### Searching crystals that contain germanium for a wanted formation energy

The target was a formation energy of -1.9331 eV/atom, within 0.1000 eV/atom. The candidates were 15 crystals that contain germanium. I calculated one at a time, with MACE-MPA-0+D3(BJ) in MACE 0.3.16. From earlier calculations, the candidates have the following mean nearest-neighbour distances.

```
candidate     structure  mean nearest-neighbour distance (Å)
GeSn3O8            Cmmm                                 1.98
MgGeO3              R32                                 1.94
ZrGeO4             Cmmm                                 1.95
GeSnP2              R3m                                 2.40
Si2GeO6              C2                                 1.64
Si2GeN4            Imma                                 1.82
Ga2SiGeO7            Cm                                 1.74
Hf4SiGe3O16       P-43m                                 1.75
ZrSi4GeO12           C2                                 1.66
ZnGeO3              R3c                                 1.91
Li4Cd2SiGeO8         C2                                 1.83
Si3Ge6SnPb2        P31m                                 2.50
SiGe3Sn2N8           C2                                 1.84
HfSi4GeO12           C2                                 1.65
GeSnBi4Te8           Cm                                 3.03
```

For crystals that contain germanium, earlier results show a clear trend. A larger mean nearest-neighbour distance usually means a higher formation energy. So I picked candidates with that in mind. The first run was for ZrSi4GeO12. It gave a formation energy of -2.8156 eV/atom. Too low. Next was MgGeO3, with a larger mean nearest-neighbour distance of 1.94 Å. The result was -2.3304 eV/atom. That is too low, so I picked a crystal with a larger mean nearest-neighbour distance: GeSn3O8, at 1.98 Å. It gave -1.8996 eV/atom. This one fits, so I stopped here.